Calculations with PBE in CP2K 2026.2 are used to find the biaxial strain in the (001) plane at which NbO (Pm-3m) has a strain normal to the plane of −0.7 %. A deviation of up to 0.1 % is accepted. The available settings are -2, -1, +1 and +2 %, and no others can be run.

At −1 %, the first value is 0.4 %.

The current result is too high, and a crystal that is stretched in a plane usually gets thinner across it. The search therefore continues with +2 %, which gives −0.7 %. That lies within the tolerance around the target of −0.7 %. The search stops here.